### On finding a specified minimum direct gap among crystals of two elements

The question is which of 11 crystals of two elements has a minimum direct gap of 4.401 eV, within 0.100 eV. The minimum direct gap is calculated for one candidate at a time with PBE0 in PySCF. All calculations use structures relaxed beforehand with PBEsol. Known values of the mean atomic mass for the candidates are as follows.

| candidate | structure | mean atomic mass (u) |
|---|---|---|
| HgS | wurtzite | 116.33 |
| CaSe | rock salt | 59.52 |
| InI | Cmcm | 120.86 |
| CdS | wurtzite | 72.23 |
| AlSb | wurtzite | 74.37 |
| Rb2O | antifluorite | 62.31 |
| OsP2 | Pnnm | 84.06 |
| LiBr | zinc blende | 43.42 |
| AlH3 | R-3c | 7.50 |
| TlBr | rock salt | 142.14 |
| AgI | wurtzite | 117.39 |

The selection relies on a trend found earlier for crystals of two elements: a higher mean atomic mass mostly accompanies a smaller minimum direct gap.

Starting with InI, one obtains 2.023 eV. The result falls short of the target. The next candidate is therefore Rb2O, whose mean atomic mass is lower at 62.31 u. Its result is 4.393 eV. The crystal sought has thereby been found, after two runs in total.